Aim: find the pressure at which MnGaCo2 (Heusler) has a volume per atom of 11.049 Å³, within 0.040 Å³. Calculations with PBEsol in VASP 6.6.1. Only the following settings are open for runs: 0, 4, 8 and 12 GPa.

Run 1, at 0 GPa, gives 11.171 Å³. Current value: too high. Since pressure lowers the volume per atom, the next setting is 8 GPa. Result: 10.800 Å³. From a linear estimate through the last two points, the target lies at about 2.6 GPa. The nearest setting available is 4 GPa, which gives 10.976 Å³. The target 11.049 Å³ falls between the results of the neighbouring settings 0 GPa and 4 GPa. Neither is within tolerance. Best available: 4 GPa, 10.976 Å³. By linear interpolation the target would be reached near 2.5 GPa.